Matching a target formation energy within a set of crystals that contain indium

Using r2SCAN in the unnamed code, we work through 10 crystals that contain indium, one at a time, in search of a formation energy of −0.60 eV/atom within 0.09 eV/atom. The following table shows the volume per atom of each candidate, taken from earlier calculations.

| candidate | structure | volume per atom (Å³) |
|---|---|---|
| InPt5Si | P4/mmm | 15.9 |
| Lu2GaInO6 | P-6m2 | 12.9 |
| Ti4In2SiO | P-3m1 | 16.6 |
| AlGaInP3 | Cm | 22.0 |
| Ti4In2BO | P-3m1 | 15.4 |
| AlInO3 | R-3c | 9.9 |
| Ba2GaIn3O8 | P3 | 18.4 |
| GaIn6Sb7 | R3m | 34.3 |
| ZrInNi2 | P6_3/mmc | 15.9 |
| In2AuSn | P-6m2 | 24.7 |

Earlier results establish a rule that holds for crystals that contain indium: the volume per atom and the formation energy mostly rise together. This rule steers the search.

For the first candidate, AlInO3, the calculation yields −2.48 eV/atom.

To bring the result up, we take a crystal with a larger volume per atom, namely AlGaInP3 at 22.0 Å³. Its result is −0.52 eV/atom.

This crystal is the one the search looks for, so it ends here.